Among crystals of space group I-4m2 that contain sulfur, one with the right bulk modulus

Which of 10 crystals of space group I-4m2 that contain sulfur has a bulk modulus of 42 GPa, within 1 GPa? To find out, the bulk modulus is calculated with PET-OMat-S in UPET, one candidate at a time. The following table lists the mean nearest-neighbour distance of the candidates, known from earlier calculations.

| candidate | mean nearest-neighbour distance (Å) |
|---|---|
| Zn4CdSe3S2 | 2.44 |
| Al2CuAsS2 | 2.34 |
| Zn2HgSe2S | 2.48 |
| Mn3SeS2 | 2.47 |
| Mg3Se2S | 2.54 |
| Mg5TeS4 | 2.51 |
| Hg5TeSe2S2 | 2.68 |
| ZnCd4TeS4 | 2.55 |
| Ga2AgAsS2 | 2.42 |
| Zn2Cd3TeS4 | 2.50 |

A pattern from earlier results for crystals of space group I-4m2 that contain sulfur helps here: those whose mean nearest-neighbour distance is larger mostly have a bulk modulus that is lower.

The search starts with Zn2Cd3TeS4, whose bulk modulus turns out to be 53 GPa.

That is too high, so the next candidate should have a larger mean nearest-neighbour distance: ZnCd4TeS4, at 2.55 Å. It gives 51 GPa.

Since the result is too high, the search turns to Hg5TeSe2S2, whose mean nearest-neighbour distance is larger at 2.68 Å. Its result is 42 GPa.

This crystal meets the target, and the search stops here.